We want to find the share of Te replaced by Se that brings the lattice parameter a of BeTe (zinc blende) to 5.479 Å, with a tolerance of 0.020 Å, using rSCAN calculations in VASP 6.6.1. We are restricted to the settings 0, 25, 50, 75 and 100 %, and no other runs can be performed.

Starting at 100 %, we find 5.156 Å. With the first setting taken from one end of the range, the value it gives is too low, and so the search can only continue in one direction. Moving on to 50 %, we obtain 5.413 Å.

Since the last step helped but fell short, we go on to 25 %, which gives 5.536 Å. The search therefore ends without a setting that satisfies the tolerance. Between the neighbouring settings 25 % and 50 % the result passes through the target of 5.479 Å, but neither run lands close enough to it. The best we can offer is 25 %, with 5.536 Å. Interpolating linearly between the two results, we would expect to reach the target at about 37 %.